The aim of this numerical experiment is to find, among 10 crystals of space group R-3c, one whose minimum direct gap is 1.2 eV within 0.1 eV. The minimum direct gap is calculated with AM05 in SIESTA 5.4.2, one candidate at a time. Before these calculations, the crystal structures had been relaxed with PBEsol.

The table below gives the known mean atomic mass of all candidates.

| candidate | mean atomic mass (u) |
|---|---|
| Ga2O3 | 37 |
| LaAlO3 | 43 |
| AlInO3 | 38 |
| AlGaO3 | 29 |
| YAlO3 | 33 |
| YAlSe3 | 71 |
| In2O3 | 56 |
| LaAlSe3 | 81 |
| NbCuO3 | 41 |
| LiTaO3 | 47 |

For crystals of space group R-3c, earlier results indicate that a higher mean atomic mass mostly comes with a smaller minimum direct gap, so the next candidate is picked accordingly. As the first candidate we take LaAlSe3. Its minimum direct gap comes out at 0.7 eV. Since the result lies below the target, we turn to a crystal with a lower mean atomic mass, namely YAlSe3 at 71 u. It gives 0.8 eV. The result is below the target, so we continue with In2O3, a candidate with a lower mean atomic mass (56 u), and obtain 1.2 eV. With this value inside the tolerance, the crystal sought has been found, and the search ends after three runs.